At which biaxial strain in the (0001) plane does the minimum direct gap of Si3Ge (P3m1) come to 1.239 eV, within 0.040 eV? We determine this with r2SCAN in VASP. The available settings are -3, -1.5, 0, +1.5 and +3 %, and no others.

At 0 %, the first run yields 1.012 eV. This lies below the target, and a single run does not show which way to go, so we make a second run at −3 %, which gives 1.350 eV.

A straight line through the two latest results crosses the target near −2.0 %. We therefore calculate at −1.5 %, the nearest setting, and get 1.239 eV. The value falls within the tolerance, and the search concludes here.